Search among crystals that contain strontium for a target bulk modulus

Target: bulk modulus of 37.2 GPa (tolerance 6.0 GPa). Candidates: 13 crystals that contain strontium. Method: PBEsol, GPAW, one candidate per run. The formation energy of each candidate is known from earlier calculations:

```
candidate            structure  formation energy (eV/atom)
SrZrO3        cubic perovskite                     -3.3412
SrCa2F6                 I4/mmm                     -3.9262
Sr3HfTi2O9               P-3m1                     -3.2751
SrMo2PbO8                  I-4                     -2.2264
K2SrC2O6                  R-3m                     -2.0659
SrMgSi                  P4/nmm                     -0.4275
SrH2                      Pnma                     -0.5908
Sr2Ca2AsPBr2            I4/mmm                     -1.5296
SrCaTi2O6                Fm-3m                     -3.1967
SrSiO3        cubic perovskite                     -2.8492
SrTl                 CsCl type                     -0.4755
Sr3GeSe4                 Pm-3m                     -1.5356
Sr2ZnTeO6                Fm-3m                     -2.0961
```

Earlier results for crystals that contain strontium show that those with a higher formation energy mostly have a lower bulk modulus. This guides the choice of candidates.

Candidate 1: Sr2ZnTeO6, result 141.6 GPa.

Since the value is above the target, SrTl is chosen for its higher formation energy (-0.4755 eV/atom). Result: 30.5 GPa.

A straight line through the last two results puts the target at a formation energy of about -0.5732 eV/atom. Of the candidates left, SrH2 comes nearest, at -0.5908 eV/atom, and it gives 41.1 GPa.

This is the crystal being searched for, and the search ends.